I want the strain along [001] under uniaxial stress at which ZnSnAsP (I2_12_12_1) has a uniaxial stress of −0.72 GPa, to within 0.07 GPa. To find it, I run SevenNet-l3i5 calculations in SevenNet. Only the following settings can be computed: -1.5, -0.75, +0.75 and +1.5 %.

The first run, at +1.5 %, gives 0.77 GPa.

So far the value is too high. From physics, more stretching needs more tensile stress. I therefore continue with −0.75 %, and the result is −0.36 GPa.

I draw a straight line through the last two results. It meets the target near −1.47 %, so I run at −1.5 %, the closest setting, and get −0.71 GPa.

I am now within the tolerance of the target and stop after three runs.